# The pressure required for a given maximum zone-centre phonon frequency without LO shift of Si4SnC5 (R3m)

This entry determines the pressure at which Si4SnC5 (R3m) attains a maximum zone-centre phonon frequency without LO shift of 888.5 cm⁻¹, within a tolerance of 4.0 cm⁻¹. The calculations use GFN1-xTB and were run in tblite 0.8.0. Calculations can be performed only at the following settings: 0, 3, 6, 9 and 12 GPa.

A first calculation at 0 GPa yields 877.1 cm⁻¹. The first run used a setting at one end of the available range, and its result was too low. Only settings on one side therefore remain, and the next run uses 3 GPa, which gives 895.2 cm⁻¹. The target of 888.5 cm⁻¹ lies between the results for the neighbouring settings 0 GPa and 3 GPa, but neither result is within the tolerance. The closer of the two is 3 GPa, with 895.2 cm⁻¹. A straight line between the two results reaches the target at about 1.9 GPa.